Tuning the in-plane stress of ReMoSe2S2 (P-6m2) by biaxial strain in the (0001) plane

To determine the biaxial strain in the (0001) plane that gives ReMoSe2S2 (P-6m2) an in-plane stress of −1.711 GPa (within 0.300 GPa), I performed calculations with PBE+D3(BJ) in VASP 6.6.1. The available data are limited to the settings -1.6, -0.8, +0.8 and +1.6 %.

At +0.8 %, the starting point, the result is 1.340 GPa. The search has so far produced a value that is too high. As more stretching needs more tensile stress, the setting to try next is −0.8 %. Its result is −1.611 GPa. The result falls within the tolerance, and two runs were enough to reach it.